Crystals of space group R32: selection by density

Target: a density of 12.669 g/cm³, within 0.200 g/cm³, among 10 crystals of space group R32. Each candidate is calculated separately with PBE in VASP 6.6.1. Known mean atomic mass of the candidates:

```json
[
  {"candidate": "Mg2Zn", "mean atomic mass (u)": 38},
  {"candidate": "Zn5Ge", "mean atomic mass (u)": 67},
  {"candidate": "Al3GaO6", "mean atomic mass (u)": 25},
  {"candidate": "Ca2SiCO6", "mean atomic mass (u)": 22},
  {"candidate": "LaLuSc2O6", "mean atomic mass (u)": 50},
  {"candidate": "TaRu11", "mean atomic mass (u)": 108},
  {"candidate": "LiMgOs2O6", "mean atomic mass (u)": 51},
  {"candidate": "Li5Bi", "mean atomic mass (u)": 41},
  {"candidate": "Zn5Sn", "mean atomic mass (u)": 74},
  {"candidate": "Zn5Pb", "mean atomic mass (u)": 89}
]
```

For crystals of space group R32, earlier results indicate that the density is mostly higher when the mean atomic mass is higher. This is used to select candidates.

Run 1: LaLuSc2O6, density 6.377 g/cm³.

The result is too low. TaRu11, with a higher mean atomic mass of 108 u, follows and gives 12.669 g/cm³.

This crystal satisfies the tolerance for the target value 12.669 g/cm³, which ends the search after two runs.